Which of 16 crystals that contain gallium has a band gap of 0.49 eV, within 0.06 eV? Candidates are calculated one by one, using r2SCAN+D3(BJ) in VASP. The geometries used here are those obtained from an earlier relaxation with r2SCAN. Each candidate's mean atomic mass is known in advance, as shown here.

| candidate | mean atomic mass (u) |
|---|---|
| Zn2GaAgSe4 (I-42m) | 78.0 |
| GaAlP2 (Cm) | 39.7 |
| GaCu2AgSe4 (I-42m) | 77.6 |
| InGaZnO4 (R3m) | 44.8 |
| Ga6As5P (Cm) | 68.7 |
| Al4Ga2Sb5As (Cm) | 77.6 |
| GaSiP (R3m) | 42.9 |
| AlGa3In2P6 (Cm) | 54.3 |
| GaSb (I-4m2) | 95.7 |
| AlGaIn3Sb5 (Pm) | 105.0 |
| Ga3Sb2P (Imm2) | 80.6 |
| Ga2Cu (P4/mmm) | 67.7 |
| AlGaSbAs (R3m) | 73.3 |
| GaInSbAs (Cm) | 95.3 |
| AlGa2InP4 (P3m1) | 50.6 |
| Li2GaAu (F-43m) | 70.1 |

In crystals that contain gallium, earlier calculations show the band gap tending to be smaller when the mean atomic mass is higher. Candidates are chosen with this in mind. GaInSbAs was calculated first and gives 0.00 eV. This is below the target, so a crystal with a lower mean atomic mass was chosen next: Zn2GaAgSe4, whose mean atomic mass is 78.0 u. It gives 1.25 eV. The value exceeds the target. We therefore moved to Ga3Sb2P, whose mean atomic mass is higher at 80.6 u, and obtained 0.51 eV. This is the crystal sought, and the search ends after three runs.